Among 8 crystals of space group P3m1, one with a maximum zone-centre phonon frequency without LO shift of 316.19 cm⁻¹, within 10.00 cm⁻¹, is sought. Calculations use PET-OMat-S in UPET, for one candidate at a time.

The bulk modulus of each candidate is known from earlier calculations. The values are listed below.

```
candidate    bulk modulus (GPa)
Al4Ga2SbAs5                60.5
ZrWC                      202.5
TiTa2AlCo8                196.9
Co10NiAg                  171.6
Mg2Zn4Te3S3                48.4
AlGa5As2P4                 63.0
TiNb2MoN4                 301.1
Zr2NbMo3N6                259.3
```

Earlier work on crystals of space group P3m1 shows a trend. A higher bulk modulus mostly comes with a higher maximum zone-centre phonon frequency without LO shift. The next candidate is chosen with this in mind. For ZrWC, the first candidate, the maximum zone-centre phonon frequency without LO shift is 609.83 cm⁻¹. The value exceeds the target. A lower bulk modulus is called for. Mg2Zn4Te3S3 has 48.4 GPa and gives 319.13 cm⁻¹. This is the crystal that was looked for. The search took two runs.